**Search over the biaxial strain in the (0001) plane for a target in-plane stress of ThGa2 (P6/mmm)**

Calculations with PET-OMat-S in UPET are used to find the biaxial strain in the (0001) plane at which ThGa2 (P6/mmm) has an in-plane stress of -2.804 GPa, to within 0.300 GPa. No settings other than -1.5, -0.75, +0.75 and +1.5 % were considered in the runs.

A first run at +1.5 % gives 2.143 GPa.

It is known that more stretching needs more tensile stress. As the current value is too high, -0.75 % is run next and gives -1.448 GPa.

A straight line through the last two runs reaches the target at about -1.60 %. The nearest available setting, -1.5 %, gives -2.972 GPa.

This result lies within the tolerance, so no further runs are made.